At which shear strain between [11-20] and [1-100] does the minimum direct gap of MgTe (wurtzite) attain 3.23 eV, within a tolerance of 0.01 eV? This question is addressed by HSE06 calculations in VASP. Structural relaxation preceded the present calculations and was carried out with r2SCAN. The set of settings at which runs were possible comprises 0, +1.5, +3 and +4.5 % and no others.

A first calculation is made at 0 %, giving 3.30 eV.
A result that is too high at the outermost setting leaves only one direction open. The subsequent run therefore used +1.5 %, for which the value was 3.27 eV.
A linear estimate based on the last two runs places the target near +3.5 %. The closest available setting is +3 %, which yields 3.23 eV.
With this result inside the tolerance, the search is complete after three runs in total.

The runs described above are listed below in the order in which they were carried out.

| strain (%) | minimum direct gap (eV) |
|---|---|
| 0 | 3.30 |
| 1.5 | 3.27 |
| 3 | 3.23 |